Finding the strain along [0001] under uniaxial stress that gives a target mean nearest-neighbour distance for ZrN (NiAs type)

Calculations with PET-OMat-S in UPET were used to find the strain along [0001] under uniaxial stress at which the mean nearest-neighbour distance of ZrN (NiAs type) is 2.306 Å, within 0.001 Å. Only -0.5, 0, +0.5 and +1 % can be run, and nothing in between.

First run, at 0 %: 2.301 Å.

The value so far is too low. Since stretching a crystal usually moves its atoms apart, the next setting to try is +1 %, which gives 2.306 Å. That is within the tolerance of the target, so the search stops here after two runs.